### A crystal with the target refractive index among crystals that contain niobium

Among 8 crystals that contain niobium, I searched for one with a refractive index of 2.520, to within 0.010, calculating candidates one by one with PBE in the unnamed plane-wave code. Below is the minimum direct gap of each candidate, taken from earlier calculations.

| candidate | structure | minimum direct gap (eV) |
|---|---|---|
| NbCu3Se4 | P-43m | 1.8 |
| LuNbSiGeO8 | I-4m2 | 3.0 |
| Ba3CaNb2O9 | P-3m1 | 3.0 |
| Ba3Nb2ZnO9 | P-3m1 | 3.1 |
| Ba3MgNb2O9 | P-3m1 | 3.0 |
| KNbO3 | P4mm | 2.5 |
| NbCu3S4 | P-43m | 2.1 |
| Ba2YNbO6 | Fm-3m | 3.0 |

I rely on a trend seen in earlier results for crystals that contain niobium: those with a larger minimum direct gap mostly have a lower refractive index.

The first candidate is NbCu3Se4, and its refractive index comes out as 2.705.

To bring the value down I go to a larger minimum direct gap: NbCu3S4 at 2.1 eV gives 2.521.

That matches the target of 2.520, so the search ends here after two runs.